ZnSiP2 (chalcopyrite): matching a target volume per atom by varying the isotropic strain

The question was at which isotropic strain the volume per atom of ZnSiP2 (chalcopyrite) reached 19.26 Å³, within 0.09 Å³. We answered it with LDA calculations in the unnamed code. Runs were possible only at 0, +0.75, +1.5, +2.25 and +3 %.

At 0 %, the first run gave 18.27 Å³. So far the result was too low. It is known that a stretched lattice has more volume per atom. That pointed to +0.75 % as the next setting. The run gave 18.68 Å³. From the last two runs, a straight line gave about +1.81 %. We took +1.5 %, the closest available. It gave 19.10 Å³. The direction was right and the step too short. So we tried +3 %, further on. The value was 19.96 Å³. The target lay between the results at +1.5 % and +3 %. So we tried +2.25 %, between them. It gave 19.53 Å³. Results for the neighbouring settings +1.5 % and +2.25 % bracketed the target of 19.26 Å³. Neither was close enough. The best was +1.5 %, with 19.10 Å³. A straight line between the two results hit the target at about +1.78 %. No setting was found.